At which pressure does the volume per atom of KLaSn2O6 (P4/mmm) reach 13.229 Å³, within 0.040 Å³? This is answered with PBE calculations in VASP. The accessible settings are limited to 0, 2.5, 5, 7.5 and 10 GPa, and no intermediate values can be run.

At 0 GPa, the first run gives 13.881 Å³.

It is known that pressure lowers the volume per atom. With the current value too high, the search moves to 5 GPa, and the run returns 13.434 Å³.

Using a straight line through the last two runs, the estimate is about 7.3 GPa. The nearest setting, 7.5 GPa, yields 13.240 Å³.

The search is complete, since this value is within the tolerance.

The table below gives every run from this study in the order it was carried out.

```
pressure (GPa)  volume per atom (Å³)
0                             13.881
5                             13.434
7.5                           13.240
```